Below, 9 films that contain scandium are examined one at a time until one has an electron affinity within 0.090 eV of 3.150 eV. Each electron affinity is calculated with PBEsol in VASP 6.6.1.

The band gap of each candidate is known from earlier calculations and is listed below.

```
candidate         crystal structure                    film  band gap (eV)
ScBN2(11-20)                   P3m1                   4.6 Å           1.38
ScGaIn2N4(010)                    –  9 Å, Ga at the surface           0.27
ScIn2Cu3O6(010)                C2/m                  14.8 Å           0.69
Sc2Sb2Te5Se(010)                 Cm                   6.0 Å           0.36
NaSc2AgO4(010)                 C2/m                   4.8 Å           1.60
Sc2AlN3(10-10)                P-3m1                   8.0 Å           0.76
ScAlGaN3(11-20)                P3m1                   6.4 Å           1.95
Sc2TiSiO7(010)                   Cm                   4.3 Å           3.22
Sc4InN5(110)                 I4/mmm                   9.0 Å           0.79
```

For films that contain scandium, earlier results suggest that a larger band gap usually comes with a smaller electron affinity, and the search follows this.

The search begins with ScAlGaN3(11-20), and the result is 2.739 eV. The value lies below the target. The next candidate, NaSc2AgO4(010), has a smaller band gap of 1.60 eV and yields 2.290 eV. With NaSc2AgO4(010) the value moved the wrong way, despite its band gap. Other factors matter too, and the search goes on. Since the value falls short of the target, Sc2AlN3(10-10) was taken next because of its smaller band gap of 0.76 eV. The result is 3.164 eV. This is the crystal we were looking for, and the search ends here.